Calculations with PBE, run in CP2K, are used here to find the biaxial strain in the (001) plane that brings the minimum direct gap of SiGeO4 (Pmn2_1) to 2.383 eV within 0.020 eV. Before these calculations, the crystal structures had been relaxed with PBEsol. The search is confined to 0, +0.8, +1.6 and +2.4 %, as these are the only settings at which runs can be made.

The first run, at 0 %, gives 2.761 eV. With the first run at a limit of the range and its value too high, the remaining candidates all lie on one side. Trying +1.6 % next gives 2.506 eV. Going by a straight line through the last two runs, the target should be near +2.37 %. The nearest setting, +2.4 %, produces 2.378 eV. With that, the target of 2.383 eV is met within the tolerance after three runs.